**The mean nearest-neighbour distance of crystals of two elements: selection of a crystal with the wanted value**

Among 12 crystals of two elements, one with a mean nearest-neighbour distance of 2.6919 Å within 0.0200 Å is searched for. Each candidate is calculated in turn with r2SCAN using VASP 6.6.1.

Known values of the mean atomic mass for all candidates are as follows.

```
candidate           mean atomic mass (u)
TiPd (P2_1/m)                      77.14
Pd4S (P-42_1c)                     91.55
CuI (zinc blende)                  95.22
ZnCu (CsCl type)                   64.46
Nb2Mo3 (C2/m)                      94.73
PbCl2 (P4_2/mnm)                   92.70
AuPd (Imma)                       151.69
SiGe7 (Cm)                         67.06
ZnAg3 (Cu3Au type)                 97.25
In6Pd (P4/mmm)                    113.62
PtS (zinc blende)                 113.57
LaTl (CsCl type)                  171.64
```

The choice is guided by a trend seen in earlier results for crystals of two elements: the mean atomic mass and the mean nearest-neighbour distance mostly rise together.

1. The first candidate is In6Pd, with a mean nearest-neighbour distance of 2.9164 Å.
2. Too high. A lower mean atomic mass is chosen next, that of PbCl2 (92.70 u), which yields 2.8889 Å.
3. Since the value is too high, TiPd is calculated next for its lower mean atomic mass of 77.14 u. The result is 2.6934 Å.

With three runs made in total, this crystal is identified as the one sought.